The mean nearest-neighbour distance of crystals of space group Pm that contain phosphorus and the closest match to a target

Among 12 crystals of space group Pm that contain phosphorus, which one reaches a mean nearest-neighbour distance of 2.1979 Å within 0.0100 Å? PET-OMat-S calculations in UPET 0.3.1 test one candidate at a time. For each candidate, the mean atomic mass is already available:

| candidate | mean atomic mass (u) |
|---|---|
| Ga3In3SbP5 | 69 |
| Al3GaAs3P | 51 |
| Be2Ge2As3P | 52 |
| GaIn5SbAs4P | 91 |
| AlInAsP | 62 |
| AlTlAsP | 84 |
| AlGaAsP | 51 |
| AlGa3SbAsP2 | 62 |
| Al2GaBP4 | 32 |
| AlGa3As2P2 | 56 |
| AlB3Sb2P2 | 46 |
| InBAsP | 58 |

Among crystals of space group Pm that contain phosphorus, a higher mean atomic mass has mostly gone with a larger mean nearest-neighbour distance in earlier results, and the search uses this as a guide.

The first candidate is AlInAsP, with a mean nearest-neighbour distance of 2.4682 Å. The value is too high. With a lower mean atomic mass of 46 u, AlB3Sb2P2 is next and gives 2.0571 Å. The value is too low. With a higher mean atomic mass of 58 u, InBAsP is next and gives 2.2073 Å. This crystal meets the target of 2.1979 Å within the tolerance and is the one that was looked for.